**Matching a target electron affinity among films with (11-20) faces**

Which of 8 films with (11-20) faces has an electron affinity of 3.128 eV, within 0.050 eV? The electron affinity is calculated with PBEsol in SIESTA 5.4.2, one candidate at a time. These values rest on structures relaxed earlier with PBE.

The band gap of each candidate is known from earlier calculations:

```
candidate          crystal structure              film  band gap (eV)
Ga5SbAs4(11-20)                  R3m             8.3 Å           1.00
SiGe3(11-20)                     R3m  10.0 Å, H-capped           0.91
BeTe(11-20)                 wurtzite            12.0 Å           2.44
BeGeAs2(11-20)                   R3m             3.9 Å           1.05
ZnSiN2(11-20)                   P3m1             7.7 Å           1.12
Ga3SbAsP(11-20)                 P3m1             6.2 Å           0.33
MgZnO2(11-20)                   P3m1             4.9 Å           2.14
Al2In3As4P(11-20)                R3m             8.4 Å           1.25
```

Earlier results for films with (11-20) faces show that those with a larger band gap mostly have a smaller electron affinity. This guides the choice of the next candidate.

1. First calculated: BeGeAs2(11-20), giving 4.361 eV.
2. Above the target. Next is BeTe(11-20), with a band gap of 2.44 eV, which is larger. The calculation gives 3.037 eV.
3. The linear estimate from the last two results is a band gap of about 2.34 eV. The closest remaining candidate is MgZnO2(11-20) (2.14 eV). It gives 3.155 eV.

Since this lies within the tolerance, the search ends with this crystal.